Using PBE in GPAW 26.7.0, we will search for the thickness of a film with (010) faces at which the ionisation energy of GaAlSb2 (Cm) comes to 4.684 eV, allowing a deviation of 0.010 eV. Before you choose, check which settings are available. The calculations exist only for 4.4, 6.6, 8.8 and 11 Å.

As a first run, we take 6.6 Å. This gives 4.764 eV.

Since the result is too high and a single run cannot show the direction, we try 11 Å next, which gives 4.685 eV. Here the result matches the target of 4.684 eV within the tolerance, and the search ends.